Finding the strain along [0001] under uniaxial stress that gives Cd3Te2Se (P3m1) the wanted volume per atom

Using PBEsol in Quantum ESPRESSO 7.5, we looked for the strain along [0001] under uniaxial stress at which the volume per atom of Cd3Te2Se (P3m1) comes to 32.155 Å³, allowing a deviation of 0.020 Å³. Calculations are available only at -1, 0, +1 and +2 %, so the answer is limited to these settings.

We started at 0 %, which gives 32.281 Å³.

The value so far is too high, and since stretching a crystal usually gives it more volume, the next run moved to -1 %, which gave 32.151 Å³.

The target, 32.155 Å³, is thus reached within the tolerance after two runs, and the search ends.